# Crystals of space group Cmmm that contain tellurium: picking a crystal with the desired volume per atom

Among 10 crystals of space group Cmmm that contain tellurium, I looked for one with a volume per atom of 32.3 Å³ to within 0.7 Å³, running PBE in VASP 6.6.1 on one candidate after the other. The following list gives the mean atomic mass of each candidate, known in advance.

| candidate | mean atomic mass (u) |
|---|---|
| BeTeS4 | 44 |
| Mg2ZnTeS2 | 51 |
| Si5Te | 45 |
| Sb2TeO4 | 62 |
| PbTe | 167 |
| Be3TeSe2 | 52 |
| TiMoTe3 | 105 |
| GaSbTe4 | 117 |
| Sc2GeTe5 | 100 |
| TeO5 | 35 |

For crystals of space group Cmmm that contain tellurium, earlier results link a higher mean atomic mass to a larger volume per atom in most cases. This is used to pick the next candidate. The search begins with Sb2TeO4, which gives 17.4 Å³. To bring the value up, the next candidate has a higher mean atomic mass: PbTe (167 u). The result is 31.9 Å³. The value is acceptably close to 32.3 Å³, which makes this crystal the answer.